## Screening of crystals of three elements for a chosen minimum direct gap

Which of 13 crystals of three elements comes to a minimum direct gap of 5.3 eV, within 0.2 eV? Calculations with B3LYP in VASP 6.6.1, made one candidate at a time, answer this. Before these calculations, I relaxed the crystal structures with PBEsol.

The mean atomic mass of each candidate is already known and is listed below.

| candidate | mean atomic mass (u) |
|---|---|
| TiSiO4 (Cmmm) | 23.32 |
| GaIn3P4 (Amm2) | 67.26 |
| MgPb2Se3 (P-3m1) | 112.60 |
| Al2SbAs (P-4m2) | 62.66 |
| YH3O3 (P6_3) | 19.99 |
| Hf3TiO8 (P-43m) | 59.28 |
| SrCaF4 (R-3m) | 33.95 |
| HfSi2O6 (C2) | 36.74 |
| Na3CuO3 (P4_2/mnm) | 25.79 |
| CaMg2N2 (P-3m1) | 23.34 |
| Zn2SeS (P-4m2) | 60.45 |
| CaCd2As2 (P-3m1) | 82.95 |
| GaHO2 (Pmn2_1) | 25.68 |

The choice was guided by earlier results for crystals of three elements, in which a higher mean atomic mass mostly came with a smaller minimum direct gap.

A first calculation for HfSi2O6 gave 7.4 eV. With the result too high, a higher mean atomic mass was called for, and Zn2SeS (60.45 u) came next, giving 3.2 eV. From the last two results, a linear estimate pointed to a mean atomic mass of about 48.60 u. Among the remaining candidates, Hf3TiO8 was closest, with 59.28 u, and its result was 5.4 eV. With this result inside the tolerance, this crystal is the one sought, found after three runs.